This search looked among 13 crystals of space group P4mm for one with a mean nearest-neighbour distance of 2.547 Å, within 0.030 Å, calculating one candidate after another with LDA in VASP 6.6.1.

The candidates, with their mean atomic mass as already known:

```
candidate   mean atomic mass (u)
Al3NiRhRu                     57
HfTiPb2O6                     74
NaSc2NbO6                     30
Ba2ZrTiO6                     51
BaSrHfSnO6                    62
Na2Ag2TeSe                    78
TaAlCoIr                     115
WTeO6                         51
Ti2W2SiGe                     94
Ag2PtIr3                     165
TiFeNiRe                      87
TiFeCoRe                      87
ZrTiSn2O6                     47
```

Earlier results for crystals of space group P4mm showed that those with a higher mean atomic mass mostly had a larger mean nearest-neighbour distance. This guided the choice of candidates. First, TiFeCoRe was calculated: 2.448 Å. This was too low, so a crystal with a higher mean atomic mass came next: Ti2W2SiGe, whose mean atomic mass was 94 u. It gave 2.547 Å. This was the crystal that was sought, and the search stopped after two runs.